The candidates are 13 crystals of three elements. The goal is a volume per atom of 22.379 Å³, within 0.800 Å³. Each candidate is calculated separately with LDA in the unnamed plane-wave code.

The following table lists the mean atomic mass of the candidates, which is already known.

| candidate | structure | mean atomic mass (u) |
|---|---|---|
| AgInTe2 | chalcopyrite | 119 |
| Sr2MgAl3 | P6_3/mmc | 47 |
| GaInP2 | Cm | 62 |
| LaRuSi | P4/nmm | 89 |
| ScAl3N4 | P1 | 23 |
| SrCu2Sb2 | P4/nmm | 92 |
| Hg3Se2S | P3m1 | 132 |
| YAgSb2 | P4/nmm | 110 |
| Ge2Sb2Te5 | P-3m1 | 114 |
| GaAlN2 | P3m1 | 31 |
| GaInAs2 | R3m | 84 |
| Mg2ZnO3 | P-3m1 | 27 |
| CsPbBr3 | cubic perovskite | 116 |

The choice of candidates is guided by earlier results for crystals of three elements. In these, the volume per atom is mostly larger when the mean atomic mass is higher.

Candidate one is LaRuSi. It yields 20.266 Å³.

This result is too low. The next candidate therefore has a higher mean atomic mass. It is SrCu2Sb2, with a mean atomic mass of 92 u. Its result is 21.009 Å³.

Since the value is too low, the next crystal needs a higher mean atomic mass. YAgSb2 has a mean atomic mass of 110 u. Its calculated value is 22.804 Å³.

The sought crystal has been found. No further candidates are checked.